Our goal here is a minimum direct gap of 4.953 eV for NaLiAs2F12 (R-3m), within 0.020 eV. We vary the pressure and calculate each setting with PBE in Quantum ESPRESSO. Here the calculations cover 0, 1.5, 3, 4.5 and 6 GPa and no other settings.

The first run, at 0 GPa, gives 4.797 eV. Starting at an end of the range, we get a value that is too low. That leaves one direction to search in. 1.5 GPa comes next and gives 4.875 eV. A straight line through the last two runs hits the target at about 3.0 GPa. The nearest setting we can use is 3 GPa, and it gives 4.954 eV. Close enough: the result sits within the tolerance, so the search ends here.